This search aimed to find the thickness of a hydrogen-capped film with (11-20) faces that brings the electron affinity of SiC (wurtzite) to 2.027 eV, within 0.020 eV. All runs used PBEsol in Quantum ESPRESSO. Calculations could be set up at 6.2, 7.7, 9.2 and 10.8 Å and at no other settings.

Starting at 7.7 Å, we obtained 2.256 eV. Too high. With only one point the direction was unclear, so we ran a second calculation at 10.8 Å, which gave 2.395 eV. The last step went the wrong way, so the next run was at 6.2 Å, on the other side. It gave 2.026 eV. The value was within the tolerance, so we stopped after three runs.